Target: a Fermi velocity of 6.722 ×10⁵ m/s, within 0.100 ×10⁵ m/s. Candidates: 12 crystals of space group P4/nmm. Each is calculated with PBE in FLEUR MaX-R8.1, one at a time. Before these calculations, all structures had been relaxed with PBEsol. The mean atomic mass of each candidate is already known. It is listed below.

| candidate | mean atomic mass (u) |
|---|---|
| CoCu | 61.2 |
| CuMo | 79.7 |
| ZrS | 61.6 |
| NiCu | 61.1 |
| TiAg | 77.9 |
| GaBi | 139.4 |
| CuW | 123.7 |
| InCu | 89.2 |
| ZrCd | 101.8 |
| InBi | 161.9 |
| TiS | 40.0 |
| TiAu | 122.4 |

For crystals of space group P4/nmm, a higher mean atomic mass mostly goes with a higher Fermi velocity. The choice of candidate follows this.

A first calculation on ZrS gives 5.680 ×10⁵ m/s. To bring the value up, a crystal with a higher mean atomic mass is chosen. This is TiAg (77.9 u), which gives 4.130 ×10⁵ m/s. TiAg did not follow the expected trend. Its result moved away from the target, so the mean atomic mass does not explain everything. The search continues. To bring the value up, a crystal with a higher mean atomic mass is chosen. This is TiAu (122.4 u), which gives 4.264 ×10⁵ m/s. This is too low. A crystal with a higher mean atomic mass is next: InBi, with 161.9 u. It gives 6.706 ×10⁵ m/s. This crystal matches the target. No further candidates are needed.